Which pressure gives Al3Pt2 (P-3m1) a mean nearest-neighbour distance of 2.5092 Å, within 0.0040 Å? Runs with PBE in GPAW settle it. Runs can be done only at 0, 4, 8, 12 and 16 GPa.

Starting point: 0 GPa, giving 2.5324 Å. So far the result is too high, and pressure usually brings the atoms closer together. The search therefore moves to 8 GPa and obtains 2.4931 Å.

A linear estimate based on the last two runs gives about 4.7 GPa. The closest setting available is 4 GPa, with 2.5117 Å. The result is close enough to 2.5092 Å, and the search ends here.